Identification of a crystal of prescribed transverse speed of sound among crystals of three elements

For 9 crystals of three elements, the transverse speed of sound is computed one by one with r2SCAN+D3(BJ) using GPAW 26.7.0, until a value of 1.42 km/s within 0.05 km/s is found.

The candidates are listed below together with their known mean atomic mass.

```
candidate,mean atomic mass (u)
KNaTe (P4/nmm),63
GaAlP2 (P-4m2),40
LiMg2Ag (Heusler),41
ZnHgSe2 (P6_3mc),106
Zn2SeS (P-4m2),60
ZnCdTe2 (P3m1),108
HgCdSe2 (P-4m2),118
CdZnS2 (P-4m2),60
LiPSe2 (C2/m),49
```

For crystals of three elements, a lower transverse speed of sound has mostly been found together with a higher mean atomic mass in earlier results, and candidates are chosen on this basis.

The first candidate is CdZnS2, and its transverse speed of sound comes out as 2.28 km/s. The value exceeds the target. Next, ZnCdTe2 is chosen for its higher mean atomic mass (108 u), and 1.77 km/s is obtained. Since the result is too high, a higher mean atomic mass is required. The candidate HgCdSe2 (118 u) gives 1.41 km/s. This crystal is accordingly taken as the one that was looked for, and no further crystals are examined.